Search for the thickness of a film with (100) faces that gives Zn2CdSeS2 (I-4m2) a target band gap

The question is at which thickness of a film with (100) faces the band gap of Zn2CdSeS2 (I-4m2) reaches 2.23 eV, within 0.03 eV. Calculations with PBEsol+D3(BJ) in VASP 6.6.1 answer it. The calculations used structures relaxed earlier with r2SCAN. Only the settings 4, 5.9, 7.9 and 9.9 Å are available for runs.

Run 1: 9.9 Å. Result: 1.66 eV.

The first run used a setting at one end of the range. Its result was too low. Only settings on one side now remain. The next run uses 7.9 Å. It gives 1.78 eV.

The result moved toward the target but did not reach it. So the search continues to 5.9 Å. It gives 1.79 eV.

The direction was right. The step was too short. A run at 4 Å follows and gives 2.22 eV.

The target of 2.23 eV is met within the tolerance. The search stops here.